We search 12 crystals of two elements for a density of 4.988 g/cm³, allowing a tolerance of 0.400 g/cm³. Each candidate is treated individually with VASP at the MS2 level.

The following table gives the known mean atomic mass for all candidates.

\begin{tabular}{lr}
\hline
candidate & mean atomic mass (u) \\
\hline
BP (zinc blende) & 20.9 \\
SnO2 (fluorite) & 50.2 \\
CdTe (zinc blende) & 120.0 \\
MnZn (WC type) & 60.2 \\
InTe (rock salt) & 121.2 \\
CuO (wurtzite) & 39.8 \\
BAs (zinc blende) & 42.9 \\
CuO (CsCl type) & 39.8 \\
KCl (rock salt) & 37.3 \\
PtTe (NiAs type) & 161.3 \\
WC (WC type) & 97.9 \\
MoSe2 (P6\_3/mmc) & 84.6 \\
\hline
\end{tabular}

Earlier results for crystals of two elements show that those with a higher mean atomic mass mostly also have a higher density. This tendency guides the choice of candidates.

1. The search starts with SnO2, which gives 7.717 g/cm³.
2. The result being too high, the search proceeds to KCl, whose mean atomic mass of 37.3 u is lower. It returns 1.987 g/cm³.
3. A linear estimate from the two most recent results suggests a mean atomic mass of approximately 44.1 u. The nearest remaining candidate is BAs, with 42.9 u, which yields 5.224 g/cm³.

After three runs, BAs is found to meet the target, with 5.224 g/cm³.